Here is a search problem. For SiGeO4 (Cmmm), at which biaxial strain in the (100) plane does the density come to 5.168 g/cm³ within 0.006 g/cm³? The runs use rigid-ion Morse in LAMMPS. For this exercise, a calculation can be done at -1, -0.5, 0, +0.5 and +1 %, but not in between or beyond these values.

At +1 %, the first calculation gives 5.080 g/cm³. With the result too low, we use a piece of physics: stretching a crystal usually lowers its density. That puts the next setting at +0.5 %, and the calculation gives 5.111 g/cm³. Drawing a straight line through the last two points, we expect the target near -0.42 %. We run the closest setting, -0.5 %, and get 5.171 g/cm³. The result falls within the tolerance, so the search is finished after three runs.